There are 11 candidates, all of them crystals of three elements. We want one with a band gap of 0.626 eV, accurate to 0.060 eV. The calculations use RPBE+D3, run in PySCF. The crystal structures were relaxed beforehand with PBEsol. The table below gives the known mean atomic mass of every candidate.

```
candidate         mean atomic mass (u)
Ga2AsP (P-4m2)                   61.34
InAlSb2 (P-4m2)                  96.33
InAlSb2 (F-43m)                  96.33
Sr3NCl3 (Pm-3m)                  54.75
Li4GeO4 (Cmcm)                   18.27
Ga2CS (R3m)                      45.88
In2CS (R3m)                      68.43
Al2AsP (P-4m2)                   39.96
InAlSb2 (R3m)                    96.33
Sr3PCl3 (Pm-3m)                  57.17
Sr3SbCl3 (Pm-3m)                 70.14
```

Earlier results give us a guide for crystals of three elements. In them, the mean atomic mass and the band gap mostly move in opposite directions. So a higher mean atomic mass points to a smaller band gap.

The search begins with Sr3NCl3, which gives 1.481 eV. We are above the target. We therefore move to a higher mean atomic mass. The candidate Sr3SbCl3 has 70.14 u and gives 1.891 eV. With Sr3SbCl3, the search took a step backwards. The mean atomic mass is evidently not the only influence. We keep searching. We are above the target. We therefore move to a higher mean atomic mass. The candidate InAlSb2 (P-4m2) has 96.33 u and gives 0.626 eV. This lies within the tolerance. The search therefore stops at this crystal.